The bulk modulus of crystals of space group Pm that contain nitrogen compared with a target value

Sought: a crystal among 14 crystals of space group Pm that contain nitrogen whose bulk modulus is 149.9 GPa, within 5.0 GPa. The bulk modulus is obtained with PET-OMat-S in UPET, for one candidate at a time.

Earlier calculations provide the formation energy of every candidate. The values are shown below.

```
candidate,formation energy (eV/atom)
ScAlGa2N4,-0.9902
AlGa2As2N,-0.3043
AlGa2BP2N2,-0.3818
AlGa3In2N6,-0.4103
YAl2InN4,-1.0090
YInN2,-0.7731
Hf5WMo2N8,-1.1981
Y3Al3In2N8,-1.0263
AlIn7Sb2N6,0.0722
ZrHf2N4,-1.6040
Al2Ga2PN3,-0.6374
Al3BP2N2,-0.7024
Sc5Al3N8,-1.6291
Al2Ga2SbN3,-0.3044
```

A trend known from earlier results for crystals of space group Pm that contain nitrogen was used: a higher formation energy mostly goes with a lower bulk modulus.

1. First, AlIn7Sb2N6 is calculated, giving a bulk modulus of 41.2 GPa.
2. Since the value is too low, a candidate with a lower formation energy is chosen. YInN2 (-0.7731 eV/atom) gives 150.1 GPa.

The target of 149.9 GPa is matched within the tolerance by this crystal, and the search was closed after two runs.